I wanted to find out which of 10 crystals of three elements had a longitudinal speed of sound of 7.36 km/s, within 0.20 km/s. The candidates were calculated one at a time with PBEsol in VASP 6.6.1. For all candidates, the mean atomic mass was already available, as shown in the table.

| candidate | mean atomic mass (u) |
|---|---|
| AlBN2 (Cm) | 16 |
| TiAl3Cu (P3m1) | 38 |
| MgHg3Te4 (P-43m) | 142 |
| KPbF3 (cubic perovskite) | 61 |
| Zr2TiN3 (I4/mmm) | 45 |
| LiNbO3 (P4/mbm) | 30 |
| WSiC2 (P6_3mc) | 59 |
| CsCrS2 (R-3m) | 62 |
| Na4H3Cl (Pm-3m) | 16 |
| Hg3Te2Se (I-4m2) | 156 |

The choice was guided by earlier results for crystals of three elements, in which a higher mean atomic mass was mostly found together with a lower longitudinal speed of sound.

The first candidate was CsCrS2, with a calculated longitudinal speed of sound of 4.81 km/s. Since the result was below the target, I moved to a lower mean atomic mass and took AlBN2 (16 u). This gave 11.98 km/s. A linear estimate from the last two results placed the target at a mean atomic mass of about 46 u. The nearest candidate left was Zr2TiN3 (45 u), which gave 8.48 km/s. From a straight line through the last two results, the target corresponded to a mean atomic mass of about 54 u. Among the candidates left, WSiC2 was nearest at 59 u. Its result was 6.77 km/s. After four runs, the search ended without a match. Based on the results so far and the rule that guided the search, the wanted crystal should have had a mean atomic mass between 45 u and 59 u, but none of the untried candidates fell in that range. The closest result was that of WSiC2, at 6.77 km/s.